The aim is to find the pressure at which the lattice parameter a of SrHfBi2Sb4 (P4/mmm) reaches 5.173 Å, within 0.005 Å. Calculations with MACE-MPA-0 in MACE are used to answer this. The choice is limited to 0, 1, 2, 3 and 4 GPa, because runs were possible only at these settings.

We start at 1 GPa, which gives 5.160 Å. Up to this point the value was too low. It is known that pressure usually shortens the lattice parameters, so the search moved to 0 GPa and obtained 5.187 Å. The neighbouring settings 0 GPa and 1 GPa gave results on either side of 5.173 Å, but neither came within the tolerance. The closer of the two was 1 GPa, with 5.160 Å. A straight line between the two results reaches 5.173 Å at about 0.5 GPa.